Goal: find the pressure at which H9C14NO (P2_1/c) has a volume per atom of 8.025 Å³, give or take 0.080 Å³. Method: r2SCAN+D3(BJ) in the unnamed code. The settings we could run are 0, 1.5, 3, 4.5 and 6 GPa. Nothing in between was computed.

Starting point 0 GPa, result 9.195 Å³.

Pressure lowers the volume per atom. Given that the value is too high, 1.5 GPa is the sensible next setting, and it gives 8.466 Å³.

A linear estimate gives about 2.4 GPa. The closest available setting is 3 GPa, with 8.034 Å³.

Close enough to the target of 8.025 Å³. Done after three runs.